Setting the volume per atom of GeSn3O8 (Immm) by means of strain along [010] under uniaxial stress

At which strain along [010] under uniaxial stress does the volume per atom of GeSn3O8 (Immm) come to 11.21 Å³, within 0.01 Å³? The search answers this with rigid-ion Morse calculations in LAMMPS 22 Jul 2025. Calculations are available only at -1.5, -0.75, 0, +0.75 and +1.5 %.

Run 1 is at 0 % and gives 11.31 Å³. A result that is too high calls for a change of setting. The change is chosen because stretching a crystal usually gives it more volume. -1.5 % is taken next. It yields 11.21 Å³. The result matches the target of 11.21 Å³ within the tolerance. No further run is needed.